To find out at which strain along [0001] under uniaxial stress the mean nearest-neighbour distance of TaVSiC (R3m) equals 2.221 Å within 0.001 Å, a series of PBE runs was made in VASP 6.6.1. Runs exist for -2, -1, 0, +1 and +2 % and for no other settings.

A first calculation at 0 % comes out at 2.227 Å.

The value so far is too high. Since stretching a crystal usually moves its atoms apart, the next setting to try is −2 %, which gives 2.221 Å. That result is within the tolerance, which ends the search.